Target: a mean nearest-neighbour distance of 3.01 Å for Bi2I5Br (single layer), with a tolerance of 0.01 Å. The setting to vary is the share of I replaced by Cl, and the calculations use PBEsol in SIESTA 5.4.2. The settings available for the runs are 0, 40, 60, 80 and 100 %, and no others.

The first run, at 80 %, gives 2.79 Å.

Since the value is too low and one run cannot tell the direction, we also run at 40 %. The result is 2.89 Å.

The step helped but was too small. A run further along, at 0 %, gives 3.01 Å.

This meets the target of 3.01 Å within the tolerance. The search is complete.

Below is the full list of runs, kept in the order in which they were done.

```json
[
  {"share replaced (%)": 80, "mean nearest-neighbour distance (Å)": 2.79},
  {"share replaced (%)": 40, "mean nearest-neighbour distance (Å)": 2.89},
  {"share replaced (%)": 0, "mean nearest-neighbour distance (Å)": 3.01}
]
```